Which of 9 films that contain germanium has an ionisation energy of 4.3 eV, within 0.1 eV? Candidates are calculated one after another with WC, run in GPAW. Prior to these calculations, all structures had been relaxed with PBE.

The candidates and their band gap, taken from earlier calculations:

\begin{tabular}{lrrr}
\hline
candidate & crystal structure & film & band gap (eV) \\
\hline
GeO2(010) & Pbcn & 5.4 Å & 1.446 \\
Si2GeN4(010) & P2\_1/m & 7.5 Å & 0.925 \\
Ge2N2O(010) & Cmc2\_1 & 11.7 Å & 1.766 \\
Si2GeC(100) & Pmn2\_1 & 3.4 Å & 0.804 \\
GeSn2Te2Se(11-20) & P3m1 & 4.3 Å & 0.996 \\
Ge2Sb2Te5(010) & Cm & 6.1 Å & 0.746 \\
Ge3N4(0001) & P6\_3/m & 6.2 Å & 1.053 \\
SiGe4(100) & C2/m & 17.4 Å, H-capped & 0.551 \\
GeSnN2(010) & Ima2 & 11.7 Å & 0.627 \\
\hline
\end{tabular}

Previous results for films that contain germanium indicate that a larger band gap mostly comes with a higher ionisation energy. Candidates were chosen with this in mind.

The first candidate is Si2GeN4(010), with an ionisation energy of 5.9 eV. The value lies above the target. A smaller band gap is therefore sought, and SiGe4(100), at 0.551 eV, gives 4.3 eV. The target of 4.3 eV is met by this crystal. The search is complete after two runs.